Using PBEsol in the unnamed plane-wave code, we searched for the biaxial strain in the (001) plane at which the in-plane stress of BiVO4 (P4/nbm) came to -3.21 GPa, within 0.30 GPa. The only settings at which runs could be carried out were -2, -1, +1 and +2 %.

I started at +2 %, which gave 3.13 GPa. At this point the value was too high. From physics, more stretching needs more tensile stress. Following this, +1 % was run next and gave 1.58 GPa.

A linear estimate based on the last two runs gave about -2.1 %. The run at the nearest available setting, -2 %, gave -3.38 GPa. This was within the tolerance of the target, so the search ended.

The runs were recorded in the table below in the same order as they were made.

| strain (%) | in-plane stress (GPa) |
|---|---|
| 2 | 3.13 |
| 1 | 1.58 |
| -2 | -3.38 |